For Ga2AsCl (Pmn2_1), we look for the biaxial strain in the (001) plane that brings the in-plane stress to −0.802 GPa, allowing a tolerance of 0.080 GPa. Each run is a PBEsol calculation in VASP. Keep in mind that runs are possible at -2, -1, +1 and +2 % and at no other settings.

We start with +1 % and obtain 0.378 GPa.

We know that more stretching needs more tensile stress. With the current value too high, this points to −2 % as the next setting, and the run there gives −0.779 GPa. That lies close enough to the target of −0.802 GPa, and the search is complete after two runs.